### Finding the pressure that gives Cr3MoO8 (Cmmm) the wanted lattice parameter c

The question for Cr3MoO8 (Cmmm) is at which pressure its lattice parameter c reaches 5.9060 Å, within 0.0020 Å. I am answering it with PBE calculations in VASP. I can only run calculations at the following settings: 0, 1.5, 3 and 6 GPa.

I started at 0 GPa, which gives 5.9247 Å. The value so far was too high. Since pressure usually shortens the lattice parameters, I moved to 3 GPa, on the side this points to, and obtained 5.9070 Å. With that, the target of 5.9060 Å is met within the tolerance, after two runs in total.